### CuAuSb (Pmm2): search over biaxial strain in the (001) plane for a target mean nearest-neighbour distance

Task: find the biaxial strain in the (001) plane at which the mean nearest-neighbour distance of CuAuSb (Pmm2) reached 2.6808 Å, within 0.0006 Å. Calculations were run with PBEsol in the unnamed plane-wave code. Settings available for the runs: -1.5, -1, -0.5 and 0 %. Nothing in between could be run.

The series began at 0 %, with a result of 2.6690 Å.

The first run had used a setting at one end of the range, and its result was too low. Only settings on one side were left, so -0.5 % came next. It gave 2.6727 Å.

The last two results, joined by a straight line, put the target near -1.59 %. The next run was at -1.5 %, the closest available, and gave 2.6810 Å.

This result was close enough to the target of 2.6808 Å, within the tolerance, and the search was finished.